Calculations with PET-MAD-S 1.6, run in UPET, are used here to find the biaxial strain in the (0001) plane that brings the strain normal to the plane of Zn2HgS3 (P3m1) to -0.7 % within 0.1 %. Runs are possible at -1, -0.5, +0.5 and +1 %, and at no other settings.

The first run, at +0.5 %, gives -0.3 %. The result so far is too high, and physics points the way: a crystal that is stretched in a plane usually gets thinner across it. Moving accordingly to +1 % gives -0.7 %. That is within the tolerance, so the search ends after two runs.